Calculations with PBE in the unnamed code are carried out at several values of the pressure until the volume per atom of Mn3Co3SbAsP (P-6) lies within 0.03 Å³ of 12.79 Å³. Results can be obtained at 0, 2.5, 5 and 7.5 GPa and at no other setting.

A first run at 0 GPa gives 13.19 Å³. It is known that pressure lowers the volume per atom. With the current value too high, the appropriate next setting is therefore 5 GPa, giving 12.79 Å³. That result lies within the tolerance, and the search is complete.